The search covers 12 crystals that contain niobium and seeks a formation energy of -1.1390 eV/atom, within 0.1000 eV/atom, using revPBE in SIESTA for one candidate after another.

Earlier calculations provide the mean nearest-neighbour distance of every candidate. The table shows these values.

```
candidate,mean nearest-neighbour distance (Å)
ZrHfNbN3 (Imm2),2.248
Na2TaNbO6 (P4/mmm),2.164
Na2TaNbO6 (R3),2.039
Ti6TaNbSi8 (Fmmm),2.614
LiNbO3 (R-3),1.962
TiNbMo2 (P2/m),2.750
Ta3NbS10 (Pmm2),2.370
TaNb3N4 (Imm2),2.237
Ta2NbN3 (R32),2.239
Ti3NbO8 (C2/m),1.991
NbMo2 (CdI2 type),2.715
NaLiTaNbO6 (R3),1.985
```

The search relies on a trend from earlier results for crystals that contain niobium: where the mean nearest-neighbour distance is larger, the formation energy is mostly higher as well.

NbMo2 comes first and gives 0.2926 eV/atom. That is too high, so the next candidate has a smaller mean nearest-neighbour distance: Ta3NbS10, with a mean nearest-neighbour distance of 2.370 Å. It gives -0.6998 eV/atom. The last two results, joined by a straight line, point to a mean nearest-neighbour distance of about 2.217 Å. TaNb3N4 (2.237 Å) lies nearest and gives -1.2151 eV/atom. The search ends here, after three runs, with this crystal as the answer.